Search over number of layers for a chosen electron affinity of ZrS2 (CdI2 type)

For ZrS2 (CdI2 type), the number of layers is varied until the electron affinity reaches 5.760 eV within 0.007 eV. Each run is an LDA calculation in GPAW. The geometries come from an earlier relaxation with PBE+D3(BJ). Results are available for 1, 2, 3 and 5 layers, and nowhere in between.

The search opens with a run at 5 layers, which gives 5.790 eV. A first run at the edge of the range gave a value that was too high. Because settings remain on one side only, 2 layers is tried next. It gives 5.731 eV. With the target somewhere between 2 layers and 5 layers, the next choice is 3 layers, which gives 5.763 eV. Since this lies within the tolerance of the target, no further runs are needed.